This search looks for a crystal with a mean nearest-neighbour distance of 2.345 Å, within 0.010 Å, among 11 crystals that contain gold. The mean nearest-neighbour distance is calculated with PBEsol in GPAW, one candidate at a time. The following table lists the mean atomic mass of the candidates, which is already known.

```
candidate,structure,mean atomic mass (u)
Cs2AuBiI6,P4/mmm,143.3
CuAuBi,P4/nmm,156.5
Co2NiAuSn4,P2/m,106.0
CuAu2Sn,P-6m2,144.0
Rb2GaAuCl6,Fm-3m,65.0
Cd3AuP6,P-1,72.0
In2Ag3Au3,P-6m2,143.0
Mn2AlAu,P4/mmm,83.5
InAuSb2,P3m1,138.8
InCuAuSb,P3m1,124.3
NaAu3,Fm-3m,153.5
```

For crystals that contain gold, earlier results show a trend. Where the mean atomic mass is higher, the mean nearest-neighbour distance is mostly larger. The choice of candidates follows this trend.

1. Candidate one is NaAu3. It yields 2.855 Å.
2. The value exceeds the target. A crystal with a lower mean atomic mass is chosen next: Cd3AuP6, at 72.0 u. It gives 2.347 Å.

This is the crystal the search was looking for. It was found after two runs.